Task: among 11 crystals of space group R3, find one with an elastic constant C44 of 27.4 GPa, within 3.0 GPa. I compute one candidate at a time, using PET-MAD-S 1.6 in UPET 0.3.1.

Earlier calculations give the mean nearest-neighbour distance of each candidate:

```json
[
  {"candidate": "Na2VBiO6", "mean nearest-neighbour distance (Å)": 1.99},
  {"candidate": "CuAuSn2", "mean nearest-neighbour distance (Å)": 2.65},
  {"candidate": "SiGe", "mean nearest-neighbour distance (Å)": 2.41},
  {"candidate": "Hf3Si3N8", "mean nearest-neighbour distance (Å)": 1.80},
  {"candidate": "Li2ZrWO6", "mean nearest-neighbour distance (Å)": 1.94},
  {"candidate": "K6NbAsSe8", "mean nearest-neighbour distance (Å)": 2.72},
  {"candidate": "Ag3SI", "mean nearest-neighbour distance (Å)": 2.64},
  {"candidate": "Zr3Si3N8", "mean nearest-neighbour distance (Å)": 1.80},
  {"candidate": "Al3GaPd4", "mean nearest-neighbour distance (Å)": 2.57},
  {"candidate": "LuGaIn2O6", "mean nearest-neighbour distance (Å)": 2.05},
  {"candidate": "Mg2VBO6", "mean nearest-neighbour distance (Å)": 1.64}
]
```

Among crystals of space group R3, a larger mean nearest-neighbour distance has mostly gone with a lower elastic constant C44 in earlier results. This guides my choice. K6NbAsSe8 comes first. It gives 8.9 GPa. Below target. The next choice is SiGe, with a smaller mean nearest-neighbour distance of 2.41 Å, giving 54.4 GPa. A straight line through the last two results puts the target at a mean nearest-neighbour distance of about 2.59 Å. Of those left, Al3GaPd4 comes nearest, at 2.57 Å. It gives 63.1 GPa. Against expectation, Al3GaPd4 ends up further from the target. Other things besides the mean nearest-neighbour distance matter. I carry on. Since the result is too high, the next candidate has a larger mean nearest-neighbour distance. It is CuAuSn2, whose mean nearest-neighbour distance is 2.65 Å. The calculation gives 27.8 GPa. This crystal fits, which ends the search.